We looked among 11 crystals that contain indium for one whose band gap came to 1.45 eV, within 0.07 eV, calculating one candidate after another with PBE in CP2K. The atomic positions and cells came from an earlier relaxation with PBEsol. The mean atomic mass was already known for every candidate, as the table below lists.

```
candidate,structure,mean atomic mass (u)
Sc5InN6,P-3m1,35.3
AlInSbP,R3m,73.6
AlInSbN,P3m1,69.4
Al2Ga3InN6,P3m1,38.5
AlIn2Sb2P5,Cm,65.5
AlInP2,R3m,50.9
GaInN2,Pmmn,53.1
Zn2AlIn3O8,R-3m,45.0
Sc4InN5,R-3m,36.5
Al3Ga2InN6,Cm,34.9
Sc3In2N5,I4/mmm,43.5
```

The choice of candidates drew on a pattern seen earlier in crystals that contain indium: where the mean atomic mass was higher, the band gap was mostly smaller.

Al3Ga2InN6 was calculated first. Its band gap came to 2.07 eV. With the result too high, the next pick was Zn2AlIn3O8, whose mean atomic mass was higher at 45.0 u. It gave 1.73 eV. According to a linear estimate, the target corresponded to a mean atomic mass of about 53.3 u. The best match left was GaInN2, at 53.1 u, giving 0.46 eV. With the result too low, the next pick was AlInP2, whose mean atomic mass was lower at 50.9 u. It gave 1.43 eV. The search stopped at AlInP2, whose value of 1.43 eV met the target. It had taken four runs.